At what biaxial strain in the (010) plane does the density of TiTa2NbC4 (Cm) reach 9.975 g/cm³, within 0.040 g/cm³? Calculations with SevenNet-l3i5 in SevenNet were used to find out. Bear in mind that we can only look at -3, -1.5, 0, +1.5 and +3 %, since those are the settings for which runs can be done here.

The search begins at +1.5 %, which gives 10.160 g/cm³.

The value so far is too high. Since stretching a crystal usually lowers its density, the next setting to try is +3 %, which gives 9.964 g/cm³.

That meets the target within the tolerance, which ends the search after two runs.